**Share of Ba replaced by Ca required for a given volume per atom of BaTiO3 (cubic perovskite)**

Calculations with r2SCAN in the unnamed plane-wave code are used to find the share of Ba replaced by Ca that brings the volume per atom of BaTiO3 (cubic perovskite) to 12.13 Å³ within 0.07 Å³. Only the following settings can be evaluated: 0, 25, 50, 75 and 100 %.

The search begins at 25 %, which gives 12.42 Å³.
Since the result exceeds the target and the direction is not yet known, a further run is made at 0 %, giving 12.74 Å³.
From a straight line through the previous two points, the target should be reached at roughly 48 %. The next run, at 50 %, gives 12.09 Å³.
The result is close enough to the target, and the search stops after three runs.